This section determines, by calculation with r2SCAN in VASP, the share of Te replaced by Se that gives Li2AlGaTe4 (Pc) a formation energy of -1.069 eV/atom to within 0.020 eV/atom. At settings other than 0, 50, 75 and 100 %, no runs could be done.

The search begins at 50 %, where the result is -0.976 eV/atom.

As the value is too high and its dependence on the setting is not yet known, a second calculation is performed at 100 %. It yields -1.173 eV/atom.

A straight line through the last two runs reaches the target at about 74 %. The nearest available setting is 75 %, which gives -1.072 eV/atom.

This lies within the tolerance, and the search ends after three runs.